The question here is at which share of Se replaced by S the density of PdSe2 (Pa-3) reaches 5.63 g/cm³, within 0.09 g/cm³. We answer it with PBEsol calculations in VASP. The available settings are limited to 0, 37.5, 50, 87.5 and 100 %.

We start at 50 % and get 6.67 g/cm³.

Too high so far. To see which way the value moves, we make a second run at 100 %, which gives 5.66 g/cm³. This lies within the tolerance around the target of 5.63 g/cm³, and the search stops after two runs.